### The Young's modulus of crystals of space group Pa-3: looking for a match

The task is to find, among 11 crystals of space group Pa-3, a crystal with a Young's modulus of 215.02 GPa give or take 7.00 GPa. We work through the candidates one by one, using PET-OMat-S in UPET. For each candidate, the formation energy is already known from earlier calculations. The values are collected in the following table.

```
candidate  formation energy (eV/atom)
GaAs                          -0.1964
NiAs2                         -0.2410
PtP2                          -0.7014
NiP2                          -0.3957
PtAs2                         -0.5152
PdSe2                         -0.2680
RuTe2                         -0.3202
RuSe2                         -0.4092
AlSb                          -0.0359
PdTe2                         -0.3115
CoSb2                         -0.0268
```

When choosing among crystals of space group Pa-3, it helps that a higher formation energy has mostly gone with a lower Young's modulus in earlier results for such crystals. We let this guide the search.

We begin with CoSb2, which gives 27.18 GPa. We are too low, which points to a crystal with a lower formation energy. With -0.4092 eV/atom, RuSe2 fits, and it gives 215.54 GPa. So this crystal is the one we were searching for, and we can stop here.